This search asks which pressure gives TaPtSe4 (C2/m) a lattice parameter b of 3.564 Å, with a tolerance of 0.003 Å. The answer comes from a series of calculations with PBE+D3(BJ) in VASP 6.6.1. Only 0, 1, 2, 3 and 4 GPa are available as settings for the runs, and any answer must be chosen from among them.

A first run at 0 GPa gives us 3.617 Å. Because the current value is too high, we need to push it the other way. Here a basic physical fact helps: pressure usually shortens the lattice parameters. Following it, we choose 2 GPa and obtain 3.588 Å. The last two runs define a straight line that crosses the target at around 3.7 GPa. At 4 GPa, the closest setting to that, the result is 3.563 Å. This is close enough to 3.564 Å to count as a match, so no further runs are needed. In total we made three runs.